Which of the crystals that contain lead has the wanted volume per atom

The task is to find, among 16 crystals that contain lead, a crystal with a volume per atom of 31.1 Å³, to within 0.7 Å³. Each candidate is calculated separately with PET-MAD-S 1.6 in UPET 0.3.1. Each candidate comes with a known mean atomic mass, as listed here.

| candidate | mean atomic mass (u) |
|---|---|
| Ta2SnPbS4 (P-3m1) | 102 |
| ZnPbSe2 (P6_3mc) | 108 |
| Ca3PbF8 (P4/mmm) | 40 |
| Pb2TeSe (C2/m) | 155 |
| CaZr2PbS6 (Pmm2) | 62 |
| Pb5Te3SeS (I4mm) | 153 |
| Ba2HfPbO6 (P4/mmm) | 76 |
| Ga2SnPbAs2P2 (Cm) | 85 |
| Si9GePb2C12 (P3m1) | 37 |
| ZnPb2Te3 (I-4m2) | 144 |
| Pb5Te2Se2S (Imm2) | 148 |
| Ag2SnPbS4 (C2/m) | 84 |
| PbAs2S4 (Pnma) | 69 |
| Ga5Pb3 (C222) | 121 |
| Si2Ge3Pb5 (Cm) | 131 |
| Sn5PbTe6 (C2/m) | 131 |

In earlier results for crystals that contain lead, crystals with a higher mean atomic mass mostly show a larger volume per atom. The choice of candidate follows this trend. First in line is Ta2SnPbS4. The calculated volume per atom is 21.6 Å³. That is too low, so next we pick a crystal with a higher mean atomic mass: Pb5Te2Se2S, at 148 u. It gives 31.3 Å³. That value is near enough to the target, and we stop here with this crystal.